We searched for the biaxial strain in the (001) plane that brings the volume per atom of Na2TaNbO6 (P4/mmm) to 12.156 Å³ within 0.030 Å³, using PBE in GPAW 26.7.0. The possible settings are -3, -2, -1 and 0 %, and no others.

A first calculation at 0 % yields 12.564 Å³. So far the result is too high, and stretching a crystal usually gives it more volume. The search therefore moves to -2 %, with 12.151 Å³. That is within tolerance, so no further run is needed. The search took two runs. Interpolation between the runs gives about -1.98 % for exactly 12.156 Å³.